Candidates from a set of 11 crystals of space group I-42d are calculated in turn, with G0W0@PBE in VASP 6.6.1, until one has a band gap within 0.10 eV of 3.68 eV. All structures had been relaxed with PBE before these calculations. For all candidates, the mean atomic mass is known in advance. The values are as follows.

```
candidate	mean atomic mass (u)
SnS2	60.9
SiSe2	62.0
SiO2	20.0
MgSiP2	28.6
LiPN2	16.5
SiS2	30.7
LiAgF2	38.2
BeGeAs2	57.9
SiSnC2	42.7
GaAlN2	31.2
SiPbC2	64.8
```

The choice is guided by earlier results for crystals of space group I-42d. In these, a higher mean atomic mass mostly accompanies a smaller band gap.

The search starts with SiO2, which gives 8.85 eV. The value lies above the target. Next comes SiSe2, which has a higher mean atomic mass, namely 62.0 u, and gives 3.62 eV. The result matches the target of 3.68 eV within the tolerance. This crystal is the one looked for.